The search covers 14 films with (001) faces, looking for one with an electron affinity of 0.6 eV, within 0.1 eV. Each candidate is calculated separately with r2SCAN in VASP 6.6.1. The atomic positions and cell shapes were taken from PBE relaxations done beforehand.

The table shows the band gap for every candidate, taken from earlier calculations.

```
candidate     crystal structure                     film  band gap (eV)
TiWO4(001)               P2_1/c                    9.9 Å            0.4
MgS(001)              rock salt                   13.1 Å            3.4
ScN(001)              rock salt                    9.0 Å            0.5
SnSe(001)             rock salt                    6.0 Å            1.0
Al4GeO8(001)               C2/m                    7.6 Å            2.2
RbBH4(001)                F-43m                    7.0 Å            6.4
Si(001)                    Cmcm          6.4 Å, H-capped            1.0
Ge3SeO5(001)                  –  11 Å, Se at the surface            1.6
HfO2(001)              I4_1/amd                    7.9 Å            4.2
SnF2(001)              P4_12_12                   10.6 Å            3.6
MgH2(001)                rutile                   12.0 Å            4.0
MgHf2O5(001)               Cmcm                   10.5 Å            4.2
GeSnO4(001)                P2/c                    5.1 Å            3.2
CdSb(001)                  Pbca                    4.4 Å            1.2
```

The search is guided by earlier results for films with (001) faces, in which a larger band gap usually came with a smaller electron affinity. Calculated first, MgHf2O5(001) yields an electron affinity of 1.5 eV. The result is too high. Aiming lower, we pick a candidate with a larger band gap, namely RbBH4(001) with 6.4 eV, and obtain 0.5 eV. The value lies within the tolerance, which makes this crystal the answer to the search.